Tuning the band gap of TiCoSb (half-Heusler) by biaxial strain in the (001) plane

At which biaxial strain in the (001) plane does the band gap of TiCoSb (half-Heusler) come to 2.023 eV? The answer is found by calculations with PBE0 in PySCF 2.15.1. A deviation of up to 0.010 eV is accepted. The crystal structures were relaxed beforehand with PBEsol. Only the settings 0, +0.8, +1.6 and +2.4 % are available for runs.

The starting setting is 0 %. The calculated value there is 2.206 eV. With +0.8 %, the second run gives 2.135 eV. It is chosen because the first run, made at the end of the range, gave a value that is too high. Only one side of the range was left to search.

Fitting a straight line to the last two runs gives an estimate of +2.06 %. The run is made at +2.4 %, the nearest available setting. The result is 1.999 eV. The results at +0.8 % and +2.4 % bracket the target. The next run therefore uses +1.6 %, which lies between them. It gives 2.065 eV. For +1.6 % and +2.4 %, the two results lie on opposite sides of 2.023 eV. These settings are neighbours, so no setting in between can be tried. Neither result is within the tolerance. The closer one is 1.999 eV, from +2.4 %. Linear interpolation gives an estimate of about +2.11 %.